Finding the biaxial strain in the (0001) plane that gives Y2GaInO6 (P-6m2) a chosen density

Our target is a density of 5.68 g/cm³ for Y2GaInO6 (P-6m2), with a tolerance of 0.01 g/cm³. The setting we vary is the biaxial strain in the (0001) plane, and each run uses PBEsol in VASP. In this workflow the setting can take the values 0, +1, +2 and +3 % and nothing in between.

We start at 0 % and obtain 5.78 g/cm³.

The current value is too high. Since stretching a crystal usually lowers its density, the next setting has to lie on the side that corrects this, which is +2 %. It gives 5.68 g/cm³.

With that, the target is reached within the tolerance and the workflow stops.